The task is to find the biaxial strain in the (100) plane that brings the density of NiPtSiGe (P2_1/m) to 10.28 g/cm³, within 0.01 g/cm³. Each run is a PBE calculation in VASP. Only the settings -2.25, -1.5, -0.75 and 0 % are open to us.

The first run, at 0 %, gives 10.09 g/cm³. At this point the value is too low. A known fact helps here: stretching a crystal usually lowers its density. It points the search toward -0.75 %. The value for -0.75 % is 10.15 g/cm³.

A linear estimate from the last two runs points to about -2.37 %. The closest setting we can use is -2.25 %. The result there is 10.28 g/cm³. That result is close enough to the target of 10.28 g/cm³. The search stops here.